Here the aim is to adjust the shear strain between [010] and [001] until the mean nearest-neighbour distance of Pd3PtSi2Ge2 (Pm) comes within 0.0007 Å of 2.4445 Å. Each run is a calculation with PBEsol in GPAW 26.7.0. In the present case, a calculation can be run at 0, +2.25, +4.5 and +6.75 % only.

At 0 %, the calculated value is 2.4489 Å. Since the first run sat at the edge of the available settings and its value was too high, the remaining settings all lie on one side. Of these, +2.25 % is tried next and gives 2.4449 Å. The result, 2.4449 Å at +2.25 %, is close enough to 2.4445 Å, and the search ends here after two runs.